For TiCo3Rh3Mo (P4mm), the biaxial strain in the (001) plane is sought at which the volume per atom comes to 13.16 Å³ within 0.02 Å³. The runs use PET-OMat-S in UPET. Calculations are available only at the following settings: -0.8, 0, +0.8 and +1.6 %.

The search begins at 0 %, with a result of 12.93 Å³. Because stretching a crystal usually gives it more volume and the value so far is too low, +1.6 % is the setting to try next. It gives 13.15 Å³. With this value inside the tolerance, the search is complete after two runs.